**Search among crystals of four elements for a crystal with a given mean nearest-neighbour distance**

This search looked for a crystal among 13 crystals of four elements whose mean nearest-neighbour distance was 2.2043 Å to within 0.0200 Å. Each candidate was calculated separately with PBE in CP2K. Each candidate is listed below with its mean atomic mass, which was known before the search.

| candidate | structure | mean atomic mass (u) |
|---|---|---|
| CsTlBrCl | P4mm | 113.16 |
| AlIn2AsP2 | P3m1 | 65.58 |
| MnGaNiPt | F-43m | 94.61 |
| BaSrRu2O6 | Amm2 | 52.31 |
| TaNb2AsP2 | Cm | 83.94 |
| Zr2TaVSi4 | Pmmm | 65.83 |
| Al6Co2RhRu3 | Cm | 57.16 |
| Hf5P3CN | Cm | 101.14 |
| BaSn2PbO6 | P4/mmm | 67.79 |
| Sr2AlSbO6 | Fm-3m | 42.00 |
| LuAlGa2S6 | R3 | 53.38 |
| Ta2WCN2 | P-6m2 | 97.63 |
| CaLa2SnO6 | P2_1/c | 53.26 |

Candidates were picked using a trend seen in earlier results for crystals of four elements, where those with a higher mean atomic mass mostly showed a larger mean nearest-neighbour distance.

For the first candidate, Zr2TaVSi4, the calculated mean nearest-neighbour distance was 2.6061 Å. To bring the value down toward the target, Sr2AlSbO6 was taken next for its lower mean atomic mass of 42.00 u. The result was 2.1109 Å. A straight line through the last two results gave about 46.49 u for the mean atomic mass at the target. The candidate left closest to this was BaSrRu2O6, at 52.31 u, and it gave 2.1399 Å. The value was too low. The search moved to a higher mean atomic mass with LuAlGa2S6 (53.38 u), which gave 2.4109 Å. Since the last result exceeded the target, CaLa2SnO6 was tried next, as its mean atomic mass of 53.26 u was lower. It gave 2.1916 Å. This crystal was within the tolerance of the target, and the search ended after five runs.